**Which of the crystals that contain oxygen has the wanted density of states near the Fermi level**

There are 10 crystals that contain oxygen to choose from. We want one whose density of states near the Fermi level is 0.29 states/eV per atom, to within 0.02 states/eV per atom. The density of states near the Fermi level is calculated for each candidate in turn, with VASP at the vdW-DF-cx level. The geometries come from an earlier relaxation with r2SCAN.

The table below gives the known mean atomic mass of each candidate.

| candidate | mean atomic mass (u) |
|---|---|
| AlWO4 (Cmmm) | 46 |
| TiBiO3 (R-3c) | 61 |
| In2TeO2 (I4/mmm) | 78 |
| Ba2PdO3 (Immm) | 72 |
| FePbO2 (Cmcm) | 74 |
| Bi2TeO2 (I4/mmm) | 116 |
| Sr2HfRuO6 (C2/m) | 55 |
| Al2TeO2 (I4/mmm) | 43 |
| SrRuO3 (I4/mcm) | 47 |
| PdPb2O3 (Immm) | 95 |

We pick candidates using earlier results for crystals that contain oxygen. In that group, a higher mean atomic mass mostly means a lower density of states near the Fermi level. For PdPb2O3, the first candidate, we get 0.15 states/eV per atom. This is too low. So we pick a crystal with a lower mean atomic mass: In2TeO2, at 78 u. It gives 0.21 states/eV per atom. A linear estimate from the last two points suggests a mean atomic mass near 55 u. The closest remaining crystal is Sr2HfRuO6, at 55 u. The result is 0.29 states/eV per atom. The result is close enough to the target. So this crystal is the one we wanted.